Our goal is to find, among 11 crystals of space group R3, a crystal with a formation energy of -2.19 eV/atom, to within 0.08 eV/atom. The formation energy is calculated with PBE+D3(BJ) in SIESTA 5.4.2, one candidate at a time.

Here is the mean nearest-neighbour distance for each candidate, known from earlier calculations:

| candidate | mean nearest-neighbour distance (Å) |
|---|---|
| Mg2GeSnO6 | 1.976 |
| BiSbI6 | 3.063 |
| Cd2SiGeO6 | 1.910 |
| Al2GaInO6 | 1.934 |
| MgZnGe2O6 | 1.926 |
| Sn3Se5S | 2.698 |
| AlGa2N3 | 1.923 |
| ZnCdSiGeO6 | 1.883 |
| AlGa2As3 | 2.468 |
| MgZnSiGeO6 | 1.862 |
| Mg2SiGeO6 | 1.866 |

We can use a trend from earlier results: among crystals of space group R3, the mean nearest-neighbour distance and the formation energy mostly rise together. So when the formation energy should be higher, we pick a candidate whose mean nearest-neighbour distance is larger.

We begin with Sn3Se5S. The calculation gives -0.43 eV/atom. The result exceeds the target. The next choice, MgZnSiGeO6, has a smaller mean nearest-neighbour distance of 1.862 Å and gives -2.17 eV/atom. This result is close enough to -2.19 eV/atom, which makes it the crystal we were after.